Finding the share of Ti replaced by Hf that gives Y4Ti3SnO14 (R-3m) a chosen mean nearest-neighbour distance

The task is to find the share of Ti replaced by Hf at which Y4Ti3SnO14 (R-3m) has a mean nearest-neighbour distance of 2.049 Å, within 0.004 Å. The calculations use MACE-MPA-0 in MACE 0.3.16. The available settings are limited to 0, 33.3, 66.7 and 100 %.

The first run is at 66.7 % and gives 2.092 Å.

The value is above the target. With one point the direction is unknown. A second run at 0 % gives 2.047 Å.

This is within the tolerance of the target. The search ends with two runs in total.